Matching a set minimum direct gap among crystals of space group C2/m

Target: a minimum direct gap of 1.17 eV, within 0.20 eV, among 14 crystals of space group C2/m. Calculations run one candidate at a time, with r2SCAN+D3(BJ) in the unnamed code.

Known mean atomic mass of each candidate:

```
candidate,mean atomic mass (u)
Y2Si2O7,31.5
Sc4AlGaN6,30.0
BiS2,91.0
TiGeTe6,110.8
BiSbS3,85.4
BiSbTe3,142.7
Sc2S3,37.2
Sc2Se3,65.4
Al2Ga2SiO8,26.9
Lu3InN4,87.0
Sn2O3,57.1
CdHgCl4,75.8
Ge3As2P,66.5
BiSbSe3,113.5
```

For crystals of space group C2/m, earlier calculations found a smaller minimum direct gap mostly where the mean atomic mass is higher. The next candidate is picked on that basis.

Starting with Sc4AlGaN6: 1.92 eV.

That is too high, so the next candidate should have a higher mean atomic mass: Sn2O3, with 57.1 u, which gives 2.23 eV.

For Sn2O3 the value moved away from the target, against the rule of thumb. The mean atomic mass alone does not decide, and the search continues. Since the value is too high, BiSbS3 is tried next for its higher mean atomic mass of 85.4 u. It gives 1.32 eV.

That matches the target of 1.17 eV within the tolerance. Search done after three runs.